Goal: a minimum direct gap of 1.5 eV, within 0.1 eV, among 12 crystals of four elements. Candidates are run singly with optB88-vdW in VASP. Structural relaxation was done separately, with r2SCAN, before these runs.

The candidates, with their known mean atomic mass:

```
candidate   structure  mean atomic mass (u)
BaSrZr2O6      P4/mmm                    50
TaNb2VO10        Amm2                    41
K2SeOF4          Cmcm                    31
GaInAg2S4         I-4                    66
AlInB2N4           Pm                    27
Al2Ga2SnO8       C2/m                    34
Mg2HgSe2S      Cmc2_1                    73
Al2SiGeO7          Cm                    24
K3NaW2O6          P-3                    50
Zn5TeSeS3         R3m                    63
ScAlIn2N4       I-4m2                    45
MgZnCd2S4          Cm                    55
```

Earlier results for crystals of four elements mostly pair a higher mean atomic mass with a smaller minimum direct gap. The next candidate is chosen on that basis.

1. The search starts with Al2Ga2SnO8: minimum direct gap is 3.1 eV.
2. The result is above target. Next is BaSrZr2O6, with a higher mean atomic mass of 50 u, giving 3.6 eV.
3. For BaSrZr2O6, the result departs from the target despite its mean atomic mass. The search goes on. Mg2HgSe2S follows, chosen for its higher mean atomic mass of 73 u. Result: 1.5 eV.

The result lies within the tolerance, so the search stops at this crystal.